The target is a mean nearest-neighbour distance of 2.4504 Å ± 0.0005 Å for ZnSe (wurtzite). The biaxial strain in the (0001) plane is varied and each setting is evaluated with PBEsol in VASP. Calculations are available only at the following settings: -0.75, 0, +0.75 and +1.5 %.

The first run, at 0 %, gives 2.4409 Å. The current value is too low. Since stretching a crystal usually moves its atoms apart, the next run uses +1.5 % and gives 2.4513 Å. The results at 0 % and +1.5 % bracket the target. A run at +0.75 %, between them, yields 2.4487 Å. No setting meets the tolerance. The target of 2.4504 Å lies between the results for +0.75 % and +1.5 %, which are neighbouring settings, but neither result is close enough. The closest is +1.5 %, at 2.4513 Å. Linear interpolation between the two places the target at about +1.24 %.